This example shows how to search for the share of Si replaced by Al that brings the lattice parameter a of Si3N4 (P6_3/m) to 7.62 Å, within 0.01 Å. Each run is a PBEsol calculation in VASP 6.6.1. Each calculation has to use one of the settings listed here: 0, 5.56, 8.33 and 16.67 %.

At 8.33 %, the first run comes out at 7.67 Å.

That is too high, and a single run cannot tell us which way to go, so we make a second run at 5.56 %. It gives 7.66 Å.

We moved in the right direction, but not by enough. The next run is further on, at 0 %, and gives 7.63 Å.

That falls within the tolerance, and the search is complete.

The runs discussed above are collected in the table below, in the order in which they were carried out.

| share replaced (%) | a (Å) |
|---|---|
| 8.33 | 7.67 |
| 5.56 | 7.66 |
| 0 | 7.63 |